# Shear strain between [100] and [001] needed for a chosen mean nearest-neighbour distance in ScVZn2 (P4/mmm)

This entry tracks a search for the shear strain between [100] and [001] that brings the mean nearest-neighbour distance of ScVZn2 (P4/mmm) to 2.670 Å, within 0.001 Å, using PBEsol calculations in VASP 6.6.1. Bear in mind that we can only look at 0, +1.2, +2.4 and +3.6 %, since those are the settings for which runs can be done here.

Starting from +3.6 %, the first result is 2.660 Å.

The first run sat at one end of the available settings and its value came out too low. That leaves only the settings on one side, so the next run uses +1.2 %, which gives 2.680 Å.

A straight-line estimate through the last two runs lands at about +2.4 %. Since +2.4 % is the nearest available setting, that was run next, giving 2.670 Å.

This is within the tolerance of the target, so the search stops here after three runs.